## Screening crystals of four elements for a target mean nearest-neighbour distance

Among 14 crystals of four elements, we look for a mean nearest-neighbour distance of 2.296 Å, to within 0.030 Å, running PBE+D3(BJ) in CP2K 2026.2 for one candidate after another.

Known values of mean atomic mass for the candidates are as follows.

```
candidate    structure  mean atomic mass (u)
GaIn2Sb2P         Imm2                  95.6
ZnCu2GeSe4       I-42m                  72.6
KNa2AuO2          I4mm                  52.3
Bi2Sb2Te5S          Pm                 133.2
Al2GaAsP2        I-4m2                  43.4
AlGaBiAs           R3m                  95.2
GaB5P3N3          Amm2                  21.6
Ga5SbAs3P           Cm                  72.6
AlGaInAs3           Cm                  72.7
Al3In2As4N          Cm                  62.4
Al3Ga2BiAs4        R3m                  72.9
AlGa2InO6           R3                  37.7
CdAg2GeSe4       I-42m                  89.6
K2SnPbO3            C2                  64.6
```

Guiding the choice is a trend from earlier results for crystals of four elements: those with a higher mean atomic mass mostly have a larger mean nearest-neighbour distance. First up: KNa2AuO2, with a mean nearest-neighbour distance of 2.210 Å. That is too low, so a crystal with a higher mean atomic mass is next: Al3In2As4N, whose mean atomic mass is 62.4 u. It gives 2.291 Å. This is the crystal that was looked for. It meets 2.296 Å, and the search needed two runs.